It was to be found at which strain along [0001] under uniaxial stress the transverse strain of ZrN (NiAs type) comes to -0.172 %, within 0.020 %. For this, calculations were run with r2SCAN in VASP. The settings at which runs are possible are limited to -1, -0.5, +0.5 and +1 %.

First, a run at -0.5 % was made, giving 0.085 %. Because the result so far was too high and a crystal that is stretched in one direction usually shrinks across it, +0.5 % was chosen next. It gave -0.093 %. The last two runs, joined by a straight line, reach the target at about +0.94 %. The run at +1 %, the nearest available setting, gave -0.182 %. This agrees with the target of -0.172 % within the tolerance. In total, three runs were made.